Setting the mean nearest-neighbour distance of ZnGa2CdCu2S6 (P1) by adjusting the biaxial strain in the (001) plane

This page records a search for the biaxial strain in the (001) plane at which the mean nearest-neighbour distance of ZnGa2CdCu2S6 (P1) comes to 2.2917 Å, with a tolerance of 0.0020 Å. All runs use PBEsol in the unnamed plane-wave code. Any answer must be taken from the settings that can actually be run, which are -2.4, -1.2, 0, +1.2 and +2.4 %.

The first run, at −1.2 %, gives 2.2805 Å. As stretching a crystal usually moves its atoms apart, and the result so far is too low, +1.2 % is tried next. It yields 2.3053 Å.

On a straight line through the two most recent points, the target would be met at about −0.1 %. The closest available setting, 0 %, gives 2.2924 Å. The result lies within the tolerance, which ends the search after three runs.